### Share of Zn replaced by Mg and the effective hole mass of Zn3Cd3Se2S4 (P3m1)

The task is to find the share of Zn replaced by Mg at which Zn3Cd3Se2S4 (P3m1) has an effective hole mass of 0.38 mₑ, within 0.01 mₑ. The runs use PBE in the unnamed plane-wave code. Only the following settings are available: 0, 33.3, 66.7 and 100 %.

Start at 0 %. Result: 0.33 mₑ.

A value that is too low at an end setting leaves one direction open. The search takes that direction. 66.7 % gives 0.42 mₑ.

A straight line through the last two runs reaches the target at about 37 %. The nearest available setting is 33.3 %. It gives 0.39 mₑ.

This lies within the tolerance. The search ends.